## Which of the point defects in crystals that contain aluminium has the wanted maximum gap near the Fermi level

The task is to find, among 9 point defects in crystals that contain aluminium, a crystal whose maximum gap near the Fermi level is 1.6 eV within 0.1 eV. Calculations with PBEsol in VASP treat one candidate after another. Earlier calculations give the distance to the site's neighbours of each candidate:

```
candidate	crystal structure	defect	mean distance to neighbours (Å)
AlInAsP	P3m1	Pb-doped, cell of 36 atoms	2.74
ScAl2GaO6	R3	Co-doped, cell of 40 atoms	1.93
TaAlO4	I4_1md	Nb-doped, cell of 36 atoms	1.98
YAlO3	Imma	La-doped, cell of 40 atoms	2.42
AlAgSiO4	I-4	Ga-doped, cell of 35 atoms	1.83
Al3SbAs2	Imm2	Se-doped, cell of 30 atoms	2.57
AlCuGeSe4	I-4	Hg-doped, cell of 35 atoms	2.63
Al2O3	R-3c	In-doped, cell of 40 atoms	2.11
Al2InAsP2	Imm2	Cd-doped, cell of 30 atoms	2.57
```

Previous work on point defects in crystals that contain aluminium shows that their distances to the site's neighbours and maximum gaps near the Fermi level mostly move in opposite directions, which guides the selection. We begin with Ga-doped AlAgSiO4. Its maximum gap near the Fermi level comes out as 2.0 eV. The result is above the target. We turn to Co-doped ScAl2GaO6, whose distance to the site's neighbours is larger at 1.93 Å, and obtain 1.6 eV. That settles the search: this crystal is the one wanted.